What we want is the biaxial strain in the (0001) plane at which ZrSnSe3S (P3m1) has a minimum direct gap of 0.815 eV, give or take 0.010 eV. To find it, we run PBE+D3(BJ) calculations in GPAW 26.7.0. Our options for the calculation are -1, 0, +1 and +2 %. Any answer has to be one of these.

Our first run is at 0 %, and it returns 0.887 eV. Too high, then. With a single point there's no telling which direction helps, so we try −1 % and get 0.814 eV. So we are within the tolerance of the target and can stop here.